We want to find, among 11 crystals of space group P-3m1, a crystal with a mean nearest-neighbour distance of 2.3078 Å, allowing 0.0300 Å either way. The mean nearest-neighbour distance is calculated for one candidate after another with MACE-MPA-0 in MACE.

We already have the mean atomic mass for all the candidates, as listed here.

| candidate | mean atomic mass (u) |
|---|---|
| CrAuTe2 | 126 |
| FeMoP2 | 53 |
| Al3Co2 | 40 |
| Ga3Ag2 | 85 |
| Co2PtSi6 | 53 |
| InAu | 156 |
| Ni2RuSi6 | 43 |
| NiCuSb2 | 91 |
| LaAlO3 | 43 |
| Y3Sb2S | 90 |
| Li2MnO2 | 20 |

Earlier results for crystals of space group P-3m1 show that those with a higher mean atomic mass mostly have a larger mean nearest-neighbour distance. We can use this to guide our choice.

1. We start with LaAlO3. The calculation gives 2.1224 Å.
2. The result is below the target. Following the rule of thumb, we move to a higher mean atomic mass and choose FeMoP2 (53 u), which gives 2.2965 Å.

This is within the tolerance of the target, so this crystal is the one we were looking for.